Finding the strain along [110] under uniaxial stress at which ZrTi2Pb3O9 (P4mm) has a given mean nearest-neighbour distance

The task is to find the strain along [110] under uniaxial stress at which ZrTi2Pb3O9 (P4mm) has a mean nearest-neighbour distance of 2.046 Å. A deviation of 0.001 Å is allowed. Each run is a calculation with SevenNet-l3i5, done in SevenNet 0.13.0. Only the following settings can be computed: 0, +1, +2 and +3 %.

The first run is at +2 %. It gives 2.051 Å. We have a value that is too high. It is known that stretching a crystal usually moves its atoms apart. This points to 0 % as the next setting. That run gives 2.042 Å. A straight line through the last two runs reaches the target at about +0.9 %. The nearest setting available is +1 %. It gives 2.046 Å. The target of 2.046 Å is reached within the tolerance. The search ends after three runs.